We seek the biaxial strain in the (010) plane for which the calculated minimum direct gap of Ga2B3N5 (Cm) equals 3.63 eV within 0.03 eV. All runs use rMS-RPBEl in VASP 6.6.1. The crystal structures were relaxed beforehand with HSE06. For this question, the available settings are -1.5, -0.75, 0, +0.75 and +1.5 % only.

The first run, at +0.75 %, gives 3.80 eV.

With the value above the target and no trend yet known, the next run is at +1.5 %. It yields 3.62 eV.

This agrees with the target of 3.63 eV to within the tolerance, which ends the search after two runs.

By interpolation, 3.63 eV itself corresponds to about +1.458 %.